Finding a set formation energy among crystals that contain nitrogen

Among 12 crystals that contain nitrogen, which one has a formation energy of 0.324 eV/atom, within 0.070 eV/atom? PBE calculations in CP2K 2026.2 are run for one candidate at a time. The table below gives the volume per atom of every candidate. These values come from earlier calculations.

```json
[
  {"candidate": "MgSiN2", "structure": "R-3m", "volume per atom (Å³)": 8.72},
  {"candidate": "AlGa5PN5", "structure": "Cm", "volume per atom (Å³)": 13.00},
  {"candidate": "Ga2In2Sb3N", "structure": "R3m", "volume per atom (Å³)": 28.96},
  {"candidate": "Sn3P2N2", "structure": "Pm", "volume per atom (Å³)": 21.23},
  {"candidate": "ZrHfAlN3", "structure": "P3m1", "volume per atom (Å³)": 10.93},
  {"candidate": "GaIn2N3", "structure": "Cm", "volume per atom (Å³)": 14.73},
  {"candidate": "TaWN2", "structure": "Pmc2_1", "volume per atom (Å³)": 10.51},
  {"candidate": "Si3Pb3N8", "structure": "Pm", "volume per atom (Å³)": 14.53},
  {"candidate": "NbMo2CN2", "structure": "I4mm", "volume per atom (Å³)": 10.92},
  {"candidate": "HfCr3N4", "structure": "Pm-3m", "volume per atom (Å³)": 9.90},
  {"candidate": "Zr4CN3", "structure": "Pm-3m", "volume per atom (Å³)": 12.32},
  {"candidate": "TiSiGe2N4", "structure": "I-4", "volume per atom (Å³)": 13.57}
]
```

For crystals that contain nitrogen, volume per atom and formation energy mostly rise together: a larger volume per atom, a higher formation energy. This guides which candidate comes next.

Run 1 is TiSiGe2N4. Its formation energy comes out as -0.307 eV/atom. Below the target. A larger volume per atom is needed, so GaIn2N3 comes next, with 14.73 Å³. Its result is -0.078 eV/atom. Too low. Next is a crystal with a larger volume per atom, Sn3P2N2 at 21.23 Å³. Result: 0.364 eV/atom. This crystal meets the target. Done.